The question addressed here is which of 11 crystals that contain titanium has a minimum direct gap of 3.43 eV, within 0.09 eV. The minimum direct gap is calculated with optB88-vdW in CP2K, one candidate at a time. Values of the mean nearest-neighbour distance, known from earlier calculations, are tabulated below for all candidates.

```
candidate,structure,mean nearest-neighbour distance (Å)
ZrTiGe2O6,R3m,1.96
Ba2TiPbO6,Fm-3m,2.20
TiO2,P6_222,1.82
Sr2TiSnO6,I4/m,2.12
ZrHfTi2S8,P2/m,2.50
TiSn2S6,P-3m1,2.56
TiC,zinc blende,2.05
TiO2,I4_1/amd,1.95
TiSeS,I2_12_12_1,2.33
TiSnS4,P-3m1,2.53
CaTiO3,cubic perovskite,2.10
```

Earlier results for crystals that contain titanium show that those with a larger mean nearest-neighbour distance mostly have a smaller minimum direct gap. This guides the choice of candidates.

The search begins with TiO2 (I4_1/amd), which gives 2.37 eV. This is too low, so a crystal with a smaller mean nearest-neighbour distance is taken next: TiO2 (P6_222), whose mean nearest-neighbour distance is 1.82 Å. It gives 3.44 eV. This crystal is the one looked for, and no further candidates need to be examined.